**A crystal with the target volume per atom among crystals that contain aluminium**

I want to find which of 9 crystals that contain aluminium has a volume per atom of 25.2 Å³, within 0.7 Å³. I calculate the volume per atom one candidate at a time with PBEsol in GPAW.

I already have the mean atomic mass for all candidates, as follows.

| candidate | mean atomic mass (u) |
|---|---|
| AlIn6Sb2As5 (Cm) | 95.3 |
| AlIn5Sb4As2 (Cm) | 103.2 |
| AlBSbAs (Cm) | 58.6 |
| Al4CO4 (Cmc2_1) | 20.4 |
| TaNb2Al9 (Immm) | 50.8 |
| AlNiCu (Imm2) | 49.7 |
| Al2GaInSbAs5 (Cm) | 73.5 |
| Al2GaInSbAs3 (Pm) | 73.1 |
| ZnAl2 (P-3m1) | 39.8 |

The choice is guided by earlier results for crystals that contain aluminium, where a higher mean atomic mass has mostly come with a larger volume per atom.

My first calculation is for Al4CO4. The result is 12.6 Å³. Too low, so I move to a higher mean atomic mass and pick Al2GaInSbAs3 (73.1 u). The result is 25.6 Å³. That matches the target of 25.2 Å³, so the search ends here after two runs.